This entry searches 11 crystals that contain nitrogen for one with a density of 5.87 g/cm³, allowing 0.10 g/cm³. I calculate candidates in turn with CHGNet 0.3.0, using the chgnet package. The candidates and their known mean atomic masses are:

| candidate | mean atomic mass (u) |
|---|---|
| ZnSiN2 (R3m) | 30.37 |
| AlGaIn4N6 (P3) | 53.34 |
| Ti4ZnPbN2 (P-6m2) | 61.51 |
| Hf3TiN4 (Pm-3m) | 79.92 |
| CrN (I4/mmm) | 33.00 |
| Ga3NO3 (R-3m) | 38.74 |
| Al3PN2 (Cmc2_1) | 23.32 |
| ScIn3N4 (Pm) | 55.68 |
| Y3InN4 (Cmmm) | 54.70 |
| Ti5NbN6 (C2/m) | 34.69 |
| Zr2Ti2CN3 (R3m) | 41.53 |

Earlier results for crystals that contain nitrogen show that those with a higher mean atomic mass mostly have a higher density. This guides the choice of the next candidate.

Zr2Ti2CN3 is calculated first and gives 6.20 g/cm³.

Too high, so I pick Ga3NO3, whose mean atomic mass is lower at 38.74 u. Its result is 6.04 g/cm³.

Since the value is too high, a lower mean atomic mass is needed. Ti5NbN6 has 34.69 u and gives 5.86 g/cm³.

So this is the crystal that fits the target of 5.87 g/cm³. The search ends after three runs.